The aim is to find, among 8 films that contain tin, one with a work function of 4.104 eV, within 0.030 eV. Candidates are calculated one after another with PBEsol in VASP.

Known values of the mean nearest-neighbour distance, from earlier calculations, are listed for each candidate below.

```
candidate          crystal structure                     film  mean nearest-neighbour distance (Å)
Al3Ga5Au5Sn2(110)                  –  11 Å, Sn at the surface                               2.5800
SnSb(100)                          –  15 Å, Sn at the surface                               3.0286
LaCu2Sn2(100)                 P4/nmm                    8.9 Å                               2.6852
CuSn(11-20)                NiAs type                    6.2 Å                               2.5718
CaSn(010)                       Cmcm                   17.2 Å                               3.0783
LaSn3(111)                Cu3Au type                   13.7 Å                               3.2679
CdSnTe2(11-20)                  R-3m                    6.5 Å                               2.9083
Si2GeSn(010)                      Cm                    5.1 Å                               2.5362
```

Among films that contain tin, a larger mean nearest-neighbour distance mostly goes with a smaller work function, according to earlier results. The search uses this as a guide.

The search starts with Si2GeSn(010), which gives 4.211 eV. Since the value is too high, CuSn(11-20) is chosen next for its larger mean nearest-neighbour distance, 2.5718 Å. It gives 4.422 eV. The result for CuSn(11-20) moved away from the target, against the rule of thumb. So the mean nearest-neighbour distance is not all that counts. The search goes on. Since the value is too high, LaCu2Sn2(100) is chosen next for its larger mean nearest-neighbour distance, 2.6852 Å. It gives 4.093 eV. The result meets the target value 4.104 eV. This crystal is the one sought, found after three runs.